The task is to locate the strain along [111] under uniaxial stress for which the density of ZrCu (CsCl type) equals 7.58 g/cm³, with a tolerance of 0.01 g/cm³. All runs use PBEsol in VASP. Because the runs were restricted to 0, +1.5, +3 and +4.5 %, intermediate settings are not considered here.

Starting at 0 %, the calculation returns 7.65 g/cm³. It is known that stretching a crystal usually lowers its density. With the current value too high, the search therefore continues at +1.5 %, where the result is 7.61 g/cm³. The last two runs, joined by a straight line, point to roughly +2.6 %. Since +3 % is the nearest setting available, it is calculated next and gives 7.58 g/cm³. Since the target of 7.58 g/cm³ is met within the tolerance, the search stops here.